Finding the pressure that gives Fe3Co2Cu7 (P-4m2) the wanted mean nearest-neighbour distance

The question here is what pressure brings the mean nearest-neighbour distance of Fe3Co2Cu7 (P-4m2) to 2.4970 Å, to within 0.0030 Å. Calculations with MACE-MPA-0 in MACE answer it. Calculations were possible at 0, 4, 8 and 16 GPa, and at no other settings.

Starting at 8 GPa gives 2.4816 Å. The value so far is too low. Since pressure usually brings the atoms closer together, the next run goes to 0 GPa, which gives 2.5148 Å. The last two runs, joined by a straight line, hit the target at roughly 4.3 GPa. 4 GPa is the nearest setting I can use, and it gives 2.4971 Å. That is within the tolerance, so the search stops here.